## A survey of crystals of space group P-43m that contain phosphorus for a chosen band gap

Which of 9 crystals of space group P-43m that contain phosphorus has a band gap of 0.4 eV, within 0.1 eV? The band gap is determined for one candidate at a time with FLEUR using LDA. Before these calculations, all structures were relaxed using PBE.

Listed below is the known mean atomic mass of each candidate crystal.

```
candidate  mean atomic mass (u)
In4As3P                   89.38
In4P3N                    70.78
GaIn3P4                   67.26
Ga4AsP3                   55.84
In4AsP3                   78.39
Al4AsP3                   34.47
Al3GaP4                   34.32
AlIn3P4                   61.92
GaB3P4                    28.26
```

Earlier results for crystals of space group P-43m that contain phosphorus show that those with a higher mean atomic mass mostly have a smaller band gap, and this trend guided the choice of candidates.

Calculated first, AlIn3P4 has a band gap of 0.9 eV. The value lies above the target, which points to a candidate whose mean atomic mass is higher. For In4As3P, with 89.38 u, the result is 0.0 eV. A straight line through the last two results puts the target at a mean atomic mass of about 77.18 u. Of the remaining candidates, In4AsP3 comes nearest with 78.39 u, and it gives 0.0 eV. Since the target is undershot, the next candidate is GaIn3P4, whose mean atomic mass is lower at 67.26 u, and it returns 0.4 eV. The crystal thus satisfies the requirement, and the search concluded after four runs.